The biaxial strain in the (11-20) plane at which CdTe (wurtzite) reaches a given minimum direct gap

For CdTe (wurtzite), the question is which biaxial strain in the (11-20) plane brings the minimum direct gap to 0.625 eV, within 0.003 eV. Runs with revPBE+SOC in GPAW settle it. The crystal structures had been relaxed beforehand with another method, PBEsol. Calculations are available only at the following settings: -2, -1, 0, +1 and +2 %.

A first calculation at 0 % yields 0.587 eV.

The result falls short of the target. One run cannot show the direction, so we try +2 % as well and obtain 0.446 eV.

By a linear estimate from the two latest runs the target lies at about -0.5 %, so the next run is made at -1 %, the nearest setting available. It gives 0.619 eV.

We moved the right way, though not far enough, and so continue to -2 %, which yields 0.626 eV.

That is within the tolerance, and the search stops here.

All runs discussed so far are collected in the following table, in the order in which they were carried out.

```
strain (%)  minimum direct gap (eV)
0                             0.587
2                             0.446
-1                            0.619
-2                            0.626
```